I wanted to find the pressure at which MgCdSn2O6 (R3) had a volume per atom of 12.2 Å³, to within 0.1 Å³, and ran SevenNet-l3i5 calculations in SevenNet 0.13.0 to find it. I was limited to runs at 0, 2.5, 5 and 10 GPa, so no intermediate settings were tried.

The first run, at 0 GPa, gave 12.6 Å³. Since pressure lowers the volume per atom and the current value was too high, the next run went to 2.5 GPa. That run gave 12.4 Å³. A straight line through the last two runs reached the target at about 5.0 GPa. The nearest available setting was 5 GPa, which gave 12.2 Å³. The result was within the tolerance, which ended the search after three runs.